Among crystals of two elements, a crystal with the wanted density

Goal: find, among 8 crystals of two elements, a crystal whose density is 3.5 g/cm³ give or take 0.2 g/cm³. Method: PBE-EpsX, code: VASP, one crystal per run.

For every candidate we already know the mean atomic mass. It is listed below.

```
candidate    structure  mean atomic mass (u)
GaAs       zinc blende                 72.32
ZnSe       zinc blende                 72.18
BN         zinc blende                 12.41
BAs        zinc blende                 42.87
SrTe         CsCl type                107.61
GaP        zinc blende                 50.35
PbTe         rock salt                167.40
PbSe         rock salt                143.09
```

Among crystals of two elements, a higher mean atomic mass mostly goes with a higher density, according to earlier results. This tells us where to look first.

The first candidate is GaP. Its density comes out as 4.0 g/cm³. The result is above the target. We move to a lower mean atomic mass and pick BAs (42.87 u), which gives 5.2 g/cm³. The value for BAs moved the wrong way, which shows that the mean atomic mass is not the whole story. We keep going. To bring the value down we choose a lower mean atomic mass: BN has 12.41 u and gives 3.5 g/cm³. The result lies within the tolerance, so this crystal is the one we wanted.